We set out to find which of 9 crystals of space group C2/m has a maximum zone-centre phonon frequency without LO shift of 586 cm⁻¹, within 20 cm⁻¹, calculating the maximum zone-centre phonon frequency without LO shift with PET-OMat-S in UPET for one candidate at a time.

The table below lists the volume per atom of the candidates, taken from calculations carried out earlier.

```
candidate   volume per atom (Å³)
FeCo6Pt7                   13.55
SrLaPd4As4                 20.19
Ta2W3                      16.88
FeNi6                      10.89
Li2IrO3                    13.23
Ti3Cr2N5                    9.27
ScAl2In2N5                 10.95
Al5FeCu4                   13.78
Ti5VN6                      9.48
```

Within crystals of space group C2/m, earlier results show the volume per atom and the maximum zone-centre phonon frequency without LO shift moving in opposite directions for the most part, with a larger volume per atom mostly meaning a lower maximum zone-centre phonon frequency without LO shift, and this informed the order of the search.

We began with SrLaPd4As4 and obtained a maximum zone-centre phonon frequency without LO shift of 214 cm⁻¹.

This is too low, so we turned next to a crystal with a smaller volume per atom, namely Al5FeCu4, whose volume per atom is 13.78 Å³. It gave 373 cm⁻¹.

The result was too low. We therefore chose a candidate with a smaller volume per atom, FeNi6 with 10.89 Å³, and obtained 285 cm⁻¹.

Against our expectation, FeNi6 took us further from the target, which shows that the volume per atom is not the only factor involved. The search went on nonetheless. Since the value lay below the target, the next candidate was Ti3Cr2N5, which has a smaller volume per atom of 9.27 Å³, and its calculation returned 600 cm⁻¹.

That matches the target of 586 cm⁻¹, and the search was complete.